# Finding a crystal with a given Fermi velocity among crystals with the rock-salt structure

The aim is to identify, among 11 crystals with the rock-salt structure, one with a Fermi velocity of 6.80 ×10⁵ m/s (within 0.40 ×10⁵ m/s), calculating candidates one after another with LDA (VWN) in FLEUR. All crystal structures were relaxed beforehand with r2SCAN. Already available for all candidates is the mean atomic mass, as listed here.

| candidate | mean atomic mass (u) |
|---|---|
| BeTe | 68.3 |
| GaSb | 95.7 |
| VCl | 43.2 |
| NbS | 62.5 |
| ZnSe | 72.2 |
| LiO | 11.5 |
| CdTe | 120.0 |
| ZnS | 48.7 |
| SiSn | 73.4 |
| VH | 26.0 |
| VC | 31.5 |

The choice of candidates was guided by earlier results for crystals with the rock-salt structure, in which those with a higher mean atomic mass mostly show a higher Fermi velocity.

To begin, VH is taken, giving a Fermi velocity of 3.06 ×10⁵ m/s. Since the value is below the target, the next choice is NbS, whose mean atomic mass is higher at 62.5 u. The result is 7.00 ×10⁵ m/s. This matches 6.80 ×10⁵ m/s within the tolerance, and the search ends with this crystal.